Which of the crystals that contain calcium has the band gap we want

Here's the question. We have 15 crystals that contain calcium. Which one has a band gap of 6.1 eV, within 0.2 eV? We calculate the band gap with HSE06@PBE in GPAW, one candidate at a time. One thing to know: the crystal structures came from an earlier relaxation with PBEsol.

For each candidate we already know the mean atomic mass. Here it is:

| candidate | structure | mean atomic mass (u) |
|---|---|---|
| Ca2MgAs2H4O10 | P-1 | 22 |
| Ca2ZnMoO6 | I4/m | 34 |
| Ca2Zn2S3O | Pmm2 | 40 |
| Ca3PH3 | Pm-3m | 22 |
| CaCO3 | R-3c | 20 |
| CaMg2N2 | P-3m1 | 23 |
| CaSe | rock salt | 60 |
| SrCa2F6 | I4/mmm | 31 |
| CaH2 | Pnma | 14 |
| BaCa2As2 | P-3m1 | 73 |
| Ca2BiSbO6 | C2/m | 51 |
| CaAu2O4 | I4_1/a | 71 |
| CaZn2P2 | P-3m1 | 47 |
| Ca2PBr | R-3m | 48 |
| CaMg2As2 | P-3m1 | 48 |

In crystals that contain calcium, earlier results link the two the other way round. A higher mean atomic mass mostly means a smaller band gap. We let that steer the choice.

For BaCa2As2, the band gap is 2.0 eV. That's our starting point. Below target. Next is Ca2Zn2S3O, whose mean atomic mass is lower, at 40 u. We get 2.7 eV. That's below the target. We go for a lower mean atomic mass: CaCO3, with 20 u. Result: 7.2 eV. From the last two points, a straight line gives a mean atomic mass of roughly 25 u. CaMg2N2 is closest among the rest, at 23 u. We get 3.3 eV. The value is too low, so we move to a lower mean atomic mass. We take Ca2MgAs2H4O10 (22 u) and get 6.0 eV. That is close enough to 6.1 eV. We are done after five runs.